The shear strain between [010] and [100] is to be found at which MnZnNi2 (Pmmm) has a mean nearest-neighbour distance of 2.492 Å, within 0.002 Å. Calculations are done with PBE in GPAW. Runs can be performed at the following settings only: 0, +1.5, +3 and +4.5 %.

The first run is made at +1.5 %. Result: 2.506 Å.

This lies above the target. For a second point, the run at +3 % gives 2.493 Å. This is close enough to the target. The search was completed in two runs.